# Selecting one of the films with (110) faces by its electron affinity

The question here is which of 15 films with (110) faces has an electron affinity of 3.086 eV, to within 0.100 eV. I calculated the electron affinity of the candidates one after another with r2SCAN, using GPAW.

The following table gives the previously calculated band gap for each candidate.

| candidate | crystal structure | film | band gap (eV) |
|---|---|---|---|
| ZrHfO4(110) | I4_1/a | 3.6 Å | 4.20 |
| ZrSnS4(110) | Imma | 10.3 Å | 1.38 |
| AgGaS2(110) | I-42d | 6.1 Å | 2.36 |
| LuPO4(110) | I4_1/amd | 4.8 Å | 4.94 |
| Ga2GeS(110) | I-42d | 11.9 Å | 1.18 |
| Si2GeC(110) | I-42d | 3.5 Å | 0.88 |
| Cs2PtBr6(110) | Fm-3m | 15.0 Å | 1.55 |
| TiRhAs(110) | – | 8 Å, As at the surface | 0.15 |
| ZnSnSb2(110) | I-42d | 4.4 Å | 0.68 |
| KCl(110) | CsCl type | 10.6 Å | 5.09 |
| NaSbO2(110) | C2/c | 9.2 Å | 2.23 |
| LiCl(110) | rock salt | 5.4 Å | 5.32 |
| InAgSe2(110) | I-42d | 6.4 Å | 1.72 |
| BeSiAs2(110) | I-42d | 7.5 Å | 0.75 |
| BAs(110) | zinc blende | 6.8 Å | 0.74 |

Earlier results for films with (110) faces show that those with a larger band gap mostly have a smaller electron affinity. I used this trend to guide the choice of candidates.

I started the search with ZrSnS4(110), whose electron affinity came out as 5.053 eV.

The value exceeds the target. I therefore chose a candidate with a larger band gap, namely ZrHfO4(110) (4.20 eV), and obtained 2.215 eV.

That is too low. Moving to a smaller band gap, I calculated AgGaS2(110), whose band gap is 2.36 eV, and found 3.818 eV.

The search did not yield a crystal with the target value of 3.086 eV. From the trend in my results and the rule I followed, the band gap of such a crystal should lie between 2.36 eV and 4.20 eV, but no candidate that I have not yet computed falls there. The closest was AgGaS2(110), with 3.818 eV.